### Tuning the electron affinity of MgHgTe2 (I-42d) by thickness of a film with (110) faces

To determine the thickness of a film with (110) faces that gives MgHgTe2 (I-42d) an electron affinity of 3.610 eV (within 0.010 eV), I performed calculations with HISS in the unnamed code. I did not relax the structures with the method used for the properties but beforehand, with HSE06. The available data are limited to the settings 6.8, 9.1, 11.4 and 13.7 Å.

The run at 13.7 Å, with which I began, gives 3.764 eV. I began at one end of the range of settings, and the result there was too high. All remaining candidates lie on the opposite side, so the second run uses 11.4 Å. It gives 3.680 eV. The last step went in the right direction but not far enough, so I moved further, to 9.1 Å. This gives 3.611 eV. At 9.1 Å the result, 3.611 eV, meets the target. The search is therefore complete after three runs.